This memo describes a search for the share of Cu replaced by Al at which MgCu5S6 (Cm) has a density of states near the Fermi level of 0.61 states/eV per atom, within 0.01 states/eV per atom. Each run is a calculation with PBEsol+D3(BJ) in GPAW 26.7.0. Before these calculations, the structures were relaxed with PBE. Calculations can be run only at the following settings: 0, 6.67, 10 and 20 %.

We start at 10 %, which gives 0.68 states/eV per atom. The value is too high, and a single run does not indicate the direction. A second run at 0 % therefore follows, and it gives 0.75 states/eV per atom. A straight line through the last two runs reaches the target at about 20.0 %. The nearest available setting is 20 %, which gives 0.61 states/eV per atom. That is within the accepted range of the target, so the search finishes here.